We seek the share of Hf replaced by Nb at which ZrHfCN (P3m1) attains a density of 8.2 g/cm³ to within 0.1 g/cm³, determining it through SevenNet-l3i5 calculations in SevenNet 0.13.0. Because runs can be performed only at 0, 33.3, 66.7 and 100 %, the discussion that follows is confined to these settings.

A calculation at 100 % provides the starting value of 7.3 g/cm³. A value that is too low at the very end of the range leaves only the settings on one side to be tried, and the search accordingly moved to 33.3 %, where the result was 9.0 g/cm³.

Drawing a straight line through the last two points suggests roughly 65 %, so the run is made at the nearest setting, 66.7 %, which yields 8.2 g/cm³. As this result falls within the tolerance around the target of 8.2 g/cm³, the search stopped at this point.